Search for the biaxial strain in the (0001) plane that brings the mean nearest-neighbour distance of Cu2SeS (P3m1) to 2.2580 Å, within 0.0006 Å, using PBEsol calculations in VASP. The available settings are -2.25, -1.5, -0.75 and 0 %. No runs are possible between or beyond them.

Began at 0 % and got 2.2699 Å. As the value is too high and stretching a crystal usually moves its atoms apart, the search moves to -0.75 %. This gives 2.2647 Å. Drawing a straight line through the last two points puts the target near -1.72 %. The closest setting on offer is -1.5 %. Result: 2.2611 Å. From a linear estimate the target lies at about -2.15 %. The run at -2.25 %, as near as is available, gives 2.2579 Å. Inside the tolerance, so search finished. Total: four runs.